# Locating the strain along [11-20] under uniaxial stress at which Y (hcp) reaches a target transverse strain

This section describes a search: at which strain along [11-20] under uniaxial stress does the transverse strain of Y (hcp) come to -0.42 %, within 0.04 %? The calculations were done with PET-OMat-S, using UPET. We can run the calculation at -1.5, -0.75, +0.75 and +1.5 %, and at no other setting.

At -0.75 %, the first calculation gives 0.20 %.
The result so far is too high, and a crystal that is stretched in one direction usually shrinks across it. On that basis the search continues with +0.75 %, which returns -0.20 %.
The last two points, joined by a straight line, suggest about +1.57 %. We take the nearest available setting, +1.5 %, which gives -0.39 %.
Since this is within the tolerance, we stop here.